This part looks for the pressure that gives CsScTl2F6 (I4/m) a volume per atom of 17.061 Å³, within 0.100 Å³. All runs use PBEsol in VASP. The workflow supports runs at 0, 2, 4 and 8 GPa and at no other settings.

The first run, at 0 GPa, gives 19.831 Å³. With the value too high at this point, the physics helps: pressure lowers the volume per atom. Following that, the next setting is 4 GPa, which gave 18.108 Å³. A straight line through the last two runs reaches the target at about 6.4 GPa. The nearest available setting is 8 GPa, which gives 17.034 Å³. This is close enough to the target of 17.061 Å³, and the search ends after three runs.